# Search among crystals of three elements for a target refractive index

Here, 11 crystals of three elements are candidates, and the task is to find one whose refractive index is 3.036, within 0.060. Refractive index is calculated for each in turn with PBEsol in Quantum ESPRESSO. Relaxation of the structures had been done with PBE in advance. Each candidate's minimum direct gap, known from earlier calculations, is given in the following table.

```
candidate,structure,minimum direct gap (eV)
Rb3BrCl2,P-3m1,4.374
BaTiO3,cubic perovskite,1.868
ScAlN2,P3m1,3.118
NaNbO3,R3m,3.381
TiSiC2,P3m1,1.307
Y2InN3,P-3m1,1.943
BaTiO3,R3m,3.029
ScGaN2,Pmmn,1.458
SrMg2N2,P-3m1,1.669
BaTiO3,P4mm,2.339
HfTiO4,F-43m,4.019
```

In earlier results for crystals of three elements, crystals with a larger minimum direct gap mostly show a lower refractive index, and the candidates are chosen accordingly.

For the first candidate, Rb3BrCl2, the result is 1.643. Since the result is too low, BaTiO3 (cubic perovskite) is chosen for its smaller minimum direct gap (1.868 eV). It gives 2.599. TiSiC2 follows, as its minimum direct gap of 1.307 eV is smaller and the last result was too low. The result is 3.588. A straight line through the last two results puts the target at a minimum direct gap of about 1.620 eV. Of those left, SrMg2N2 comes nearest (1.669 eV), and it gives 2.493. The last two results, joined by a straight line, suggest a minimum direct gap near 1.489 eV. Next is ScGaN2 (1.458 eV), the closest remaining, with 3.054. Here the result falls within the tolerance, identifying this crystal as the one looked for.